**Finding the biaxial strain in the (0001) plane at which Al2PN (R3m) reaches a target strain normal to the plane**

For Al2PN (R3m), which biaxial strain in the (0001) plane brings the strain normal to the plane to -1.0 %, within 0.1 %? We calculate it with TPSS, using VASP. The available runs are at -2.4, -1.2, +1.2 and +2.4 % only.

Starting from -1.2 %, we obtain 0.6 %. The current value is too high, and a crystal that is stretched in a plane usually gets thinner across it. So the next run uses +1.2 %. The result is -0.5 %. A straight line through the last two runs reaches the target at about +2.3 %. The nearest available setting is +2.4 %, and it gives -1.0 %. This is close enough to -1.0 %, within the tolerance. The search ends after three runs.